What we set out to find was the pressure that brought the density of SrFe2As2 (I4/mmm) to 6.52 g/cm³ within 0.04 g/cm³, using r2SCAN calculations in GPAW 26.7.0. Only the settings 0, 2.5, 5 and 10 GPa are admissible for the calculations.

To begin with we ran at 10 GPa, and the result was 7.18 g/cm³. At this point the value was too high. We knew that pressure raises the density, so we moved to 2.5 GPa, which gave 6.59 g/cm³. The direction was right but the step was too short. The next run, further on at 0 GPa, gave 6.40 g/cm³. In the end no setting worked. The target of 6.52 g/cm³ lay between the results for 0 GPa and 2.5 GPa, which were neighbours, but neither result fell within the tolerance. The closer one was 2.5 GPa, with 6.59 g/cm³. A straight line between the two results reached the target at about 1.6 GPa.